We search 15 crystals that contain silicon for one with a volume per atom of 16.915 Å³ within 0.400 Å³, calculating the volume per atom with Tersoff in LAMMPS 22 Jul 2025 for one candidate at a time. The table below lists the mean atomic mass of each candidate, which is known beforehand.

| candidate | structure | mean atomic mass (u) |
|---|---|---|
| Si3Ge | P2_1/m | 39.2 |
| SiGe | R-3m | 50.4 |
| Si3Ge4 | R3m | 53.5 |
| SiC2 | P3m1 | 17.4 |
| Si3Ge5 | Pm | 55.9 |
| Si3Ge2 | C2/m | 45.9 |
| SiGe | C2/m | 50.4 |
| Si7Ge5 | Cm | 46.6 |
| Si7C | Amm2 | 26.1 |
| Si2C | P3m1 | 22.7 |
| Si5C3 | P3m1 | 22.1 |
| SiGe2 | I4_1/amd | 57.8 |
| Si3Ge | Pmn2_1 | 39.2 |
| Si7Ge3 | Cm | 41.4 |
| SiGe | Ama2 | 50.4 |

We rely on earlier results for crystals that contain silicon, in which a higher mean atomic mass mostly accompanies a larger volume per atom, to select among the candidates.

Starting with Si3Ge5, we find a volume per atom of 21.602 Å³. Since the result is too high, the next candidate has a lower mean atomic mass. For Si7Ge3 (41.4 u), we obtain 20.763 Å³. Being above the target, this points to a crystal with a lower mean atomic mass, and Si7C, at 26.1 u, yields 17.167 Å³. This crystal is the one sought, and the search ends.